Screening crystals of space group Pm that contain germanium by mean nearest-neighbour distance

Using PET-OMat-S in UPET, we calculate the mean nearest-neighbour distance of 12 crystals of space group Pm that contain germanium one at a time until one lies within 0.03 Å of 2.38 Å.

The mean atomic mass of every candidate is already known and is listed below.

| candidate | mean atomic mass (u) |
|---|---|
| SiGe | 50.36 |
| Pd2Pt6Si7Ge | 103.28 |
| Co2Pd4SiGe2 | 79.65 |
| Ge5SnN8 | 42.42 |
| Ge2SiN4 | 32.77 |
| Ti4Ni4PtSi2Ge | 62.51 |
| CoNi6IrSi4Ge4 | 62.89 |
| Ti3NbSi3Ge | 49.17 |
| Ge5Sn3 | 89.91 |
| Co2PdPtGe4 | 88.74 |
| Co2Pt2Si3Ge | 83.11 |
| HfSiGe3SnN8 | 46.80 |

Earlier results for crystals of space group Pm that contain germanium show that those with a higher mean atomic mass mostly have a larger mean nearest-neighbour distance. This guides the choice of the next candidate.

1. The first candidate is Ge5Sn3. Its mean nearest-neighbour distance comes out as 2.61 Å.
2. The result exceeds the target. We pick a crystal with a lower mean atomic mass, CoNi6IrSi4Ge4 at 62.89 u, and obtain 2.33 Å.
3. Since the value is below the target, the next choice is Co2Pd4SiGe2, whose mean atomic mass is higher at 79.65 u. The result is 2.39 Å.

The result matches the target of 2.38 Å, so this is the crystal sought. The search ends after three runs.